Finding the pressure that gives CdPbTeSe (R3m) a chosen lattice parameter c

Using r2SCAN in VASP 6.6.1, we look for the pressure that brings the lattice parameter c of CdPbTeSe (R3m) to 21.005 Å, within 0.030 Å. You may choose only among 0, 1.5, 3, 4.5 and 6 GPa, since no other settings can be run.

The search begins with a run at 0 GPa, which gives 21.200 Å. To correct a value that is too high, we use the fact that pressure usually shortens the lattice parameters. This leads to 1.5 GPa, and the run gives 21.003 Å. That is close enough to 21.005 Å, and no further runs are needed. For exactly 21.005 Å, interpolation between the runs gives a setting of about 1.48 GPa.